A series of r2SCAN+D3(BJ) calculations in VASP 6.6.1 was undertaken to establish the strain along [100] under uniaxial stress at which the uniaxial stress of Ga3In2As3N2 (Imm2) lies within 0.1 GPa of 0.6 GPa. Only the settings -1, -0.5, +0.5 and +1 % are open to calculation in the present work.

The initial run was made at -1 % and produced -1.3 GPa. It is established that more stretching needs more tensile stress. Given that the value so far is too low, the next setting to examine is +0.5 %, and its result is 0.6 GPa. The tolerance is met, and the search is accordingly closed.